We look for the biaxial strain in the (0001) plane at which Hf2Se3S (P3m1) has a strain normal to the plane of 0.740 %. A deviation of up to 0.100 % is accepted. Each run is a rev-vdW-DF2 calculation with CP2K 2026.2. The list of possible settings is fixed: -2, -1, +1 and +2 %. Runs at other settings are not possible.

The first run, at -1 %, gives 0.483 %.

The last result is too low. The relevant physics is that a crystal that is stretched in a plane usually gets thinner across it. -2 % lies on the side this suggests. Its result is 0.966 %. The target of 0.740 % lies between the results for -2 % and -1 %. These two settings are neighbours. Neither result falls within the tolerance. The nearest is -2 %, at 0.966 %. A linear estimate puts the matching setting at about -1.5 %.